Among 8 crystals of space group Pmm2 that contain nitrogen I want to find one with a band gap of 0.343 eV, within 0.050 eV. The band gap is computed with SCAN in VASP 6.6.1 for one candidate after another. These values rest on structures that had already been relaxed, using PBE rather than the present method.

The following table gives the mean atomic mass of the candidates, which is known beforehand.

| candidate | mean atomic mass (u) |
|---|---|
| TaNb3N4 | 64.5 |
| AlGaAsN | 46.4 |
| TaCrCN | 64.7 |
| YSc3Ga2N6 | 37.3 |
| AlIn3Sb3N | 93.8 |
| Y2ScAlN4 | 38.2 |
| Ta3NbN4 | 86.5 |
| Y2ScAsN4 | 44.2 |

Among crystals of space group Pmm2 that contain nitrogen, a higher mean atomic mass has mostly gone with a smaller band gap in earlier results, so I let that steer the search. My first choice is Y2ScAlN4, with a result of 1.161 eV. The result is too high. The next candidate should have a higher mean atomic mass, so I take TaCrCN, with 64.7 u, and obtain 0.000 eV. The value falls short, so I look for a lower mean atomic mass and pick AlGaAsN, at 46.4 u. Its result is 0.000 eV. The result is too low. The next candidate should have a lower mean atomic mass, so I take Y2ScAsN4, with 44.2 u, and obtain 0.335 eV. The result lies within the tolerance of the target, which makes this the crystal I wanted.